Screening of crystals with the wurtzite structure for a chosen value of the c-axis lattice thermal conductivity at 300 K

Which of 8 crystals with the wurtzite structure reaches a c-axis lattice thermal conductivity at 300 K of 401 W/(m K) within 20 W/(m K)? I address this with PET-OMAD-S calculations in UPET 0.3.1, one candidate after another. The following table lists the mean atomic mass of all candidates, which is known beforehand.

```json
[
  {"candidate": "AlAs", "mean atomic mass (u)": 51.0},
  {"candidate": "BN", "mean atomic mass (u)": 12.4},
  {"candidate": "CdTe", "mean atomic mass (u)": 120.0},
  {"candidate": "CdS", "mean atomic mass (u)": 72.2},
  {"candidate": "CdSe", "mean atomic mass (u)": 95.7},
  {"candidate": "SiC", "mean atomic mass (u)": 20.0},
  {"candidate": "ZnTe", "mean atomic mass (u)": 96.5},
  {"candidate": "AlP", "mean atomic mass (u)": 29.0}
]
```

I guide the selection by a trend seen in earlier results for crystals with the wurtzite structure: a higher mean atomic mass mostly comes with a lower c-axis lattice thermal conductivity at 300 K. The first candidate is ZnTe, for which I obtain 19 W/(m K). With the result below the target, I move to AlP, whose mean atomic mass of 29.0 u is lower. The calculation gives 69 W/(m K). Since the value is too low, the next candidate should have a lower mean atomic mass. I take BN (12.4 u), which yields 632 W/(m K). From a linear estimate based on the last two results, I expect the target near a mean atomic mass of 19.2 u. The nearest remaining candidate is SiC, at 20.0 u, which yields 415 W/(m K). I therefore take this crystal as the one I was looking for, since its result meets the target within the tolerance. In total I made four runs.